Searching films with (11-20) faces for a given ionisation energy

This part of the data set asks which of 11 films with (11-20) faces has an ionisation energy of 5.350 eV, within 0.090 eV. The ionisation energy is calculated for one candidate at a time with PBEsol in CP2K 2026.2. The geometries were not relaxed with the method used for the values here, but with PBE. For each candidate, the band gap is already known from previous calculations. These values are listed below.

```
candidate,crystal structure,film,band gap (eV)
MgPbSeS(11-20),R3m,8.1 Å,1.8
Si2Ge3Sn(11-20),P3m1,"8.2 Å, H-capped",1.1
SrSnSe2(11-20),R-3m,4.4 Å,2.0
LuYBiAs(11-20),R3m,4.2 Å,0.6
SrIn2As2(11-20),P6_3/mmc,8.6 Å,0.2
AlIn4P5(11-20),R3m,6.2 Å,0.7
LiCuHBr(11-20),R3m,3.8 Å,2.9
ZnGeN2(11-20),R3m,9.7 Å,0.3
AlCuTe2(11-20),R-3m,8.0 Å,1.8
YAlO3(11-20),R-3c,8.0 Å,3.8
PbAs2O6(11-20),P-31m,7.5 Å,2.8
```

Earlier results for films with (11-20) faces show that those with a larger band gap mostly have a higher ionisation energy. This guides the choice of candidates.

The search starts with Si2Ge3Sn(11-20), whose ionisation energy turns out to be 4.248 eV. That is below the target. The next candidate therefore has a larger band gap: SrSnSe2(11-20), at 2.0 eV, which gives 4.493 eV. Too low, so the next choice is LiCuHBr(11-20), whose band gap is larger (2.9 eV). The result is 5.330 eV. This crystal fits the search, and no further candidates are needed.